At which share of Ge replaced by Si does the lattice parameter a of GeP (single layer) come to 3.535 Å, within 0.005 Å? Calculations with r2SCAN in VASP are used to answer this. Runs can be performed at 0, 16.7, 66.7, 83.3 and 100 %, and at no other setting.

The first run, at 100 %, gives 3.520 Å. The first run used the extreme setting at one end of the available range, and its value was already too low. Only settings on one side of it could therefore raise the value, and the next run used 66.7 %, which gave 3.551 Å. The linear estimate from the last two runs is about 84 %. The run is made at 83.3 %, the nearest available setting, and gives 3.534 Å. The deviation from the target is within the tolerance. The search therefore ends.